Search over biaxial strain in the (100) plane for a chosen strain normal to the plane of Ba2TiSnO6 (Pmm2)

This search looks for the biaxial strain in the (100) plane at which the strain normal to the plane of Ba2TiSnO6 (Pmm2) hits 1.680 % to within 0.200 %, using PBE as implemented in VASP. Only -2.4, -1.2, +1.2 and +2.4 % are available as settings for a run.

At +1.2 % the result is −0.759 %. The value so far is too low. Since a crystal that is stretched in a plane usually gets thinner across it, the next setting to try is −1.2 %, which gives 0.813 %. A straight line through the last two runs reaches the target at about −2.5 %. The nearest setting we can use is −2.4 %, and it gives 1.684 %. This is within the tolerance, and the search is complete after three runs.

All runs from the steps above are gathered here in order of execution.

| strain (%) | normal strain (%) |
|---|---|
| 1.2 | −0.759 |
| −1.2 | 0.813 |
| −2.4 | 1.684 |